Which of 8 crystals that contain oxygen has a Young's modulus of 49.66 GPa, within 10.00 GPa? We calculate the Young's modulus one candidate at a time with r2SCAN+rVV10 in the unnamed code. Known values of the volume per atom, taken from earlier calculations, are given for all candidates in the table.

| candidate | structure | volume per atom (Å³) |
|---|---|---|
| HfAl2SnO6 | P4/mmm | 10.0 |
| Y2Si2O7 | C2/m | 12.9 |
| YAlO3 | cubic perovskite | 9.9 |
| HfGeSn2O8 | Pm | 12.9 |
| WMoO6 | Pmn2_1 | 12.3 |
| In2O3 | Pbcn | 12.2 |
| MgSn3O4 | Cm | 15.9 |
| In2Ag3BiO6 | C2/m | 15.6 |

The choice is guided by earlier results for crystals that contain oxygen: where the volume per atom is larger, the Young's modulus is mostly lower.

The first candidate is Y2Si2O7, with a Young's modulus of 162.09 GPa.

Above target, so we choose a larger volume per atom. In2Ag3BiO6 (15.6 Å³) gives 71.87 GPa.

Too high. Moving to a larger volume per atom, we try MgSn3O4 (15.9 Å³) and get 54.44 GPa.

That matches the target of 49.66 GPa, and the search among crystals stops here.